Pressure and the lattice parameter c of In3SbP2 (I-4m2)

This part of the data set records a search for the pressure that brings the lattice parameter c of In3SbP2 (I-4m2) to 17.923 Å, to within 0.020 Å, using calculations with PBEsol in VASP 6.6.1. Runs can be carried out at 0, 1.5, 3 and 4.5 GPa and at no other settings.

Starting at 0 GPa, the value obtained is 18.246 Å.

The value so far was too high, and since pressure usually shortens the lattice parameters, the search moved to 1.5 GPa, which gave 18.086 Å.

A straight line through the last two runs reaches the target at about 3.0 GPa. The nearest available setting is 3 GPa, and the run there gives 17.934 Å.

This is within the tolerance of the target, so the search ended here after three runs.

All of the runs discussed so far are collected in the following table, in the order in which they were made.

```
pressure (GPa),c (Å)
0,18.246
1.5,18.086
3,17.934
```